Using the unnamed code and PBEsol, the maximum zone-centre phonon frequency without LO shift is calculated for candidates from a set of 11 crystals of two elements, one at a time, until a value within 4.00 cm⁻¹ of 250.68 cm⁻¹ is found. Values of volume per atom for all candidates are available from earlier calculations and are given in the table.

\begin{tabular}{lr}
\hline
candidate & volume per atom (Å³) \\
\hline
In2Ni (CdI2 type) & 18.79 \\
V3Ni2 (I4/mmm) & 11.74 \\
GaAs (Pa-3) & 20.78 \\
TiAg3 (P6\_3/mmc) & 16.65 \\
HgTe (P3\_221) & 29.83 \\
Ta2Ga3 (P4/m) & 15.85 \\
GeSn (wurtzite) & 28.54 \\
TaMo2 (CdI2 type) & 15.99 \\
CuIr (WC type) & 13.01 \\
NiMo3 (Pm-3n) & 14.09 \\
WMo (R-3m) & 15.92 \\
\hline
\end{tabular}

In earlier results for crystals of two elements, crystals with a larger volume per atom mostly had a lower maximum zone-centre phonon frequency without LO shift, and this is used to direct the search. For NiMo3, the first crystal calculated, the maximum zone-centre phonon frequency without LO shift comes out as 300.44 cm⁻¹. Above target. Selecting a larger volume per atom: GaAs, volume per atom 20.78 Å³, result 248.17 cm⁻¹. This crystal is the one sought, and the search ends.